Here the target is a density of 6.21 g/cm³ for BaZrO3 (cubic perovskite), within 0.01 g/cm³, and the quantity we vary is the strain along [111] under uniaxial stress. Calculations are done with PBEsol in ABINIT. Keep in mind that calculations are available only at -2, -1, 0, +1 and +2 %, so the answer has to be one of these settings.

We start at 0 % and obtain 6.28 g/cm³.
So far the result is too high. Recall that stretching a crystal usually lowers its density. Following that, we try +2 % next and obtain 6.22 g/cm³.
At +2 % we obtain 6.22 g/cm³, which is close enough to 6.21 g/cm³. The search took two runs.